The goal is to find, among 13 films that contain titanium, one with a density of states near the Fermi level of 0.91 states/eV per atom ± 0.05 states/eV per atom. Each candidate is calculated with r2SCAN in VASP. Previous calculations provide the mean nearest-neighbour distance of every candidate, as listed below.

\begin{tabular}{lrrr}
\hline
candidate & crystal structure & film & mean nearest-neighbour distance (Å) \\
\hline
TiPdGe(10-10) & P-62m & 7.6 Å & 2.55 \\
TiMoC(100) & I-4m2 & 4.2 Å & 2.05 \\
ZrTi2(11-20) & P-6m2 & 9.4 Å & 2.78 \\
HfTi2CN2(10-10) & P-3m1 & 5.4 Å & 1.97 \\
TiW(100) & Cmmm & 6.3 Å & 2.64 \\
TiNi3(0001) & P6\_3/mmc & 10.3 Å & 2.46 \\
TiNiGe2(010) & Pmn2\_1 & 11.5 Å & 2.46 \\
TiMo2S4(010) & C2/m & 4.7 Å & 2.34 \\
TiGe2(010) & Fddd & 10.7 Å & 2.61 \\
Ti3CN2(001) & I4/mmm & 6.4 Å & 2.08 \\
TiCu2AgW(110) & I4mm & 3.8 Å & 2.54 \\
Ti2SiGe(100) & Pmn2\_1 & 7.3 Å & 2.49 \\
TiRu(110) & CsCl type & 17.2 Å & 2.62 \\
\hline
\end{tabular}

Earlier results for films that contain titanium show that those with a larger mean nearest-neighbour distance mostly have a higher density of states near the Fermi level. This guides the choice of the next candidate.

The search begins with TiCu2AgW(110), whose density of states near the Fermi level is 1.09 states/eV per atom. Since the value is too high, we choose TiNi3(0001), whose mean nearest-neighbour distance is smaller at 2.46 Å. The result is 0.90 states/eV per atom. It is the crystal that was looked for, found after two runs.